I was looking for one among 10 crystals of space group C2/m that contain oxygen with a maximum zone-centre phonon frequency without LO shift of 772.98 cm⁻¹, to within 10.00 cm⁻¹. Each candidate was calculated in turn in the unnamed plane-wave code using r2SCAN. The table below lists the mean nearest-neighbour distance of each candidate, taken from earlier calculations.

```
candidate,mean nearest-neighbour distance (Å)
Sc2Si2O7,1.708
GaInCu2O4,1.896
SrW2O6,1.966
GeSn3O8,1.961
ScIn2Cu3O6,1.910
InAu7O4,2.070
Sc2O3,2.032
Mg5Zn2O7,2.094
Tl2CuAuO2,2.091
MoPb2O5,1.972
```

For crystals of space group C2/m that contain oxygen, a larger mean nearest-neighbour distance had mostly gone with a lower maximum zone-centre phonon frequency without LO shift in earlier results. I chose candidates with that in mind.

The first candidate was Sc2O3, and its maximum zone-centre phonon frequency without LO shift came out as 676.92 cm⁻¹. Since the value was too low, I went for SrW2O6, with a smaller mean nearest-neighbour distance of 1.966 Å. It came out at 778.38 cm⁻¹. Since that was close enough to 772.98 cm⁻¹, this crystal was the one sought.